Searching crystals of the WC type for a given mean nearest-neighbour distance

The question is which of 11 crystals of the WC type reaches a mean nearest-neighbour distance of 2.0447 Å, give or take 0.0300 Å. Each candidate gets its own LDA calculation in Quantum ESPRESSO.

We start from the mean atomic mass of each candidate, which is already known:

\begin{tabular}{lr}
\hline
candidate & mean atomic mass (u) \\
\hline
BeAl & 18 \\
AlAg & 67 \\
WP & 107 \\
VS & 42 \\
BN & 12 \\
TaS & 107 \\
AgPt & 151 \\
NiCu & 61 \\
InAg & 111 \\
AlN & 20 \\
TiCu & 56 \\
\hline
\end{tabular}

In crystals of the WC type, the trend from earlier results is that the mean nearest-neighbour distance is mostly larger where the mean atomic mass is higher. We'll let that guide the choice. First up is NiCu: 2.4341 Å. Since the result is above the target, we pick BN with its lower mean atomic mass of 12 u. That gives 1.7895 Å. Since the result is below the target, we pick TiCu with its higher mean atomic mass of 56 u. That gives 2.5981 Å. The linear estimate from the last two results says mean atomic mass should be about 26 u. We take AlN, with 20 u, the closest left, and get 2.0579 Å. That matches the target of 2.0447 Å within the tolerance, so this crystal is the one we wanted.